Calculations with MACE-MPA-0 in MACE are used to find the biaxial strain in the (0001) plane at which CoTe (NiAs type) has a density of 8.95 g/cm³, to within 0.02 g/cm³. No settings other than -1.5, -0.75, 0, +0.75 and +1.5 % were considered in the runs.

A first run at 0 % gives 8.76 g/cm³. So far the value is too low. −0.75 % is tried next, since stretching a crystal usually lowers its density. It gives 8.85 g/cm³.

A straight line through the last two runs reaches the target at about −1.58 %. The nearest available setting, −1.5 %, gives 8.95 g/cm³. This is within the tolerance, and the search is ended.